### NbN (NiAs type): adjusting the biaxial strain in the (0001) plane to reach a given minimum optical phonon frequency

In this exercise we ask at which biaxial strain in the (0001) plane the minimum optical phonon frequency of NbN (NiAs type) reaches 190 cm⁻¹, within 2 cm⁻¹. We answer the question with PBEsol calculations in the unnamed code. For this task, the runs have been set up at -2, -1, 0, +1 and +2 % and at no other settings.

At 0 %, where we start, the calculation gives 178 cm⁻¹. The result falls short of the target. To find out which way to move, we need a second run, at -2 %, and this one gives 195 cm⁻¹. The linear estimate based on the last two runs is about -1.4 %. Since -1 % is the nearest setting we have, we run there and find 187 cm⁻¹. No available setting meets the target of 190 cm⁻¹. It lies between the results for the neighbouring settings -2 % and -1 %, yet both miss it by more than the tolerance allows. Of these, -1 % comes closest with 187 cm⁻¹, while linear interpolation between them places the target at roughly -1.4 %.